The task is to find, among 11 films that contain silicon, one whose work function is 4.39 eV within 0.05 eV. Calculations use revPBE in SIESTA 5.4.2, one crystal at a time. Candidates and their mean nearest-neighbour distance, known from earlier calculations:

\begin{tabular}{lrrr}
\hline
candidate & crystal structure & film & mean nearest-neighbour distance (Å) \\
\hline
ZrCo2Si2(100) & I4/mmm & 3.7 Å & 2.343 \\
TiSi(010) & Cmmm & 6.2 Å & 2.648 \\
Ni3PtSi4(001) & – & 11 Å, Pt at the surface & 2.318 \\
NiSi(001) & – & 11 Å, Ni at the surface & 2.298 \\
Y2AlSi2Sn(010) & C2/m & 6.2 Å & 2.775 \\
Ni3PdSi4(001) & – & 11 Å, Pd at the surface & 2.316 \\
Pt2Si(101) & I4/mmm & 9.9 Å & 2.434 \\
TiVSi4(010) & Amm2 & 3.5 Å & 2.491 \\
Nb2W2MoSi(010) & – & 9 Å, Si at the surface & 2.696 \\
CaSi2(10-11) & R-3m & 16.1 Å & 2.632 \\
HfNi2Si2(100) & I4/mmm & 5.6 Å & 2.365 \\
\hline
\end{tabular}

The choice is guided by earlier results for films that contain silicon: where the mean nearest-neighbour distance is larger, the work function is mostly smaller. Nb2W2MoSi(010) is run first and yields 4.05 eV. That is too low, so a crystal with a smaller mean nearest-neighbour distance is next: CaSi2(10-11), at 2.632 Å. It gives 3.63 eV. Against the rule of thumb, CaSi2(10-11) moved the result away from the target, so mean nearest-neighbour distance alone does not decide. The search continues. To bring the value up, HfNi2Si2(100) follows, whose mean nearest-neighbour distance of 2.365 Å is smaller. Result: 4.27 eV. Joining the last two results by a straight line points to a mean nearest-neighbour distance of about 2.315 Å. Among the rest, Ni3PdSi4(001), at 2.316 Å, is closest. Its result is 4.42 eV. That matches the target of 4.39 eV, so this is the crystal sought. The search ends after four runs.